So, for SiGe3 (P3m1), we're looking for the biaxial strain in the (0001) plane where the mean nearest-neighbour distance comes out at 2.3926 Å, within 0.0020 Å. Each run is a PBEsol calculation in GPAW. The runs available to us cover -2.25, -1.5, -0.75 and 0 %, and nothing in between.

Our first run is at 0 %, and it returns 2.4246 Å. With the value too high, and given that stretching a crystal usually moves its atoms apart, the next setting to try is -1.5 %. It gives 2.4044 Å. If the change were linear, the target would be at about -2.38 %. Nearest to that is -2.25 %, and the run there gives 2.3939 Å. Close enough to 2.3926 Å, and the search ends after three runs.